**Setting the volume per atom of Ba2HfTiO6 (Fm-3m) through the biaxial strain in the (001) plane**

The task was to find, by calculation with PBEsol in VASP, the biaxial strain in the (001) plane at which Ba2HfTiO6 (Fm-3m) has a volume per atom of 13.877 Å³ within 0.020 Å³. Keep in mind that we can run it at 0, +0.75, +1.5 and +2.25 %, and at no other setting.

I started at +0.75 %, which gave 13.588 Å³. Up to now the value is too low. It is known that stretching a crystal usually gives it more volume. Following that, the search moves on to +2.25 %, where the result is 13.877 Å³. This result is close enough to 13.877 Å³, so no further runs are needed. The search took two runs in total.